A volume per atom of 12.62 Å³, within 0.10 Å³, is sought among 12 crystals that contain nickel, calculating the candidates one by one with SevenNet-l3i5 in SevenNet 0.13.0. The table gives the known mean atomic mass of each candidate.

```
candidate    structure  mean atomic mass (u)
CoNiB2            Amm2                 34.81
Ni2RuSn        Heusler                 84.29
NiPt4Mo2Si5         Pm                 97.61
CoNi3Si4            Pm                 43.42
AlNi5As         P4/mmm                 56.48
VNi2Sn         Heusler                 71.76
CoNiRu2           P2/m                 79.94
Al2NiRu           P4mm                 53.43
TiAlNi            Amm2                 44.51
Ni3Ag2PdSn2         Pm                 91.96
NiMo6S8            R-3                 59.39
Ni6HgSn           R-3m                 83.93
```

Since earlier results for crystals that contain nickel mostly pair a higher mean atomic mass with a larger volume per atom, the search is steered accordingly.

1. The search starts with CoNiB2, which gives 7.92 Å³.
2. Since the result is too low, CoNiRu2 is taken next, with its higher mean atomic mass of 79.94 u. It gives 12.65 Å³.

This crystal matches the target, and the search ends here.